Selecting from crystals that contain copper by maximum zone-centre phonon frequency without LO shift

The target is a maximum zone-centre phonon frequency without LO shift of 647 cm⁻¹, within 6 cm⁻¹. The candidates are 9 crystals that contain copper. Each run uses AM05 in VASP on one candidate. Earlier calculations give the mean nearest-neighbour distance for every candidate. They are listed below.

\begin{tabular}{lrr}
\hline
candidate & structure & mean nearest-neighbour distance (Å) \\
\hline
Cu2O & Pn-3m & 1.8345 \\
CuAg & Pmmn & 2.6418 \\
CuRh3 & Pmmm & 2.6131 \\
TiAlCuPt & F-43m & 2.6342 \\
TiAlCuRh & F-43m & 2.6067 \\
ZnCu & CsCl type & 2.5228 \\
Ga3CuP2Te2 & P-4m2 & 2.4384 \\
MgCu & CsCl type & 2.7017 \\
Ga3CuP2Se2 & P-4m2 & 2.3659 \\
\hline
\end{tabular}

The choice of candidates is guided by earlier results. For crystals that contain copper, those with a larger mean nearest-neighbour distance mostly have a lower maximum zone-centre phonon frequency without LO shift.

1. CuRh3 is calculated first. It gives 248 cm⁻¹.
2. Too low a value calls for a smaller mean nearest-neighbour distance. The next candidate is Cu2O, at 1.8345 Å. The result is 647 cm⁻¹.

This is within the tolerance. This crystal is the one sought.